This section reports on a search for the share of Al replaced by In at which Al2AsP (Cm) attains a band gap of 1.26 eV, with a tolerance of 0.07 eV. All runs use PBEsol in SIESTA. Before the present calculations, PBE had been used to relax the crystal structures. The available settings are limited to 0, 16.7, 50, 83.3 and 100 %, and calculations at intermediate values are not possible.

The initial run was made at 100 % and produced 0.00 eV. The starting setting was the most extreme one available. Its value fell short of the target. Settings on the far side do not exist, so the search moved the other way. With 50 %, the value is 1.06 eV. The direction of the last step was correct, but its size was not sufficient. Proceeding further to 0 % gave 1.40 eV. On a straight-line estimate through the last two results, the target lies at about 21 %. The next run was therefore made at 16.7 %, the nearest possible setting, and gave 1.39 eV. Although the target of 1.26 eV lies between the results of the neighbouring settings 16.7 % and 50 %, neither result is within the tolerance, and the search concludes here. The closest is 16.7 %, with 1.39 eV. A linear estimate between the two results puts the target near 30 %.

The following table records each of these runs in the sequence in which it was performed.

\begin{tabular}{lr}
\hline
share replaced (\%) & band gap (eV) \\
\hline
100 & 0.00 \\
50 & 1.06 \\
0 & 1.40 \\
16.7 & 1.39 \\
\hline
\end{tabular}